At which biaxial strain in the (0001) plane does the in-plane stress of CrFe3O6 (R3) come to 6.713 GPa, within 0.700 GPa? This is answered with PBE in Quantum ESPRESSO. The available runs are limited to -2, -1, +1 and +2 %.

The first setting is +1 %. It gives 3.267 GPa.

So far the value is too low. It is known that more stretching needs more tensile stress. The search therefore moves to +2 %, which gives 6.460 GPa.

This is within the tolerance. The search ends here.